You wanted to know what pressure brings the volume per atom of Al3In3Sb4P2 (P3m1) to 28.41 Å³, give or take 0.05 Å³. I ran MACE-MPA-0 calculations in MACE 0.3.16 to find out. The calculations can only be run at 0, 0.5, 1 and 2 GPa.

To begin with I did a run at 0 GPa and got 29.46 Å³. Because pressure lowers the volume per atom, a value that is too high tells you which side of the range to search. I therefore went to 1 GPa and got 28.92 Å³. A linear estimate from the last two points puts the target at roughly 1.94 GPa, so the next run was at 2 GPa, the closest available setting, giving 28.44 Å³. That falls within the tolerance, so no further runs were needed.